We need the share of In replaced by Cd that brings the gap between filled and empty levels of ScAlIn2N4 (P-42m) to 0.910 eV, within 0.300 eV. Runs are made with PBE in the unnamed code. Runs are possible at 0, 6.25, 12.5 and 25 % only.

We begin at 25 % and get 0.000 eV. Too low on the first run, which used an end setting. The remaining settings all lie on one side. Next: 6.25 %. Result: 0.100 eV. Right direction, too small a step. We go on to 0 %. Result: 1.379 eV. The target 0.910 eV sits between the results for 0 % and 6.25 %. These settings are neighbours, and no setting lies between them. Neither result is within the tolerance. Best result: 1.379 eV, from 0 %. Estimated crossing point on a straight line: about 2.3 %.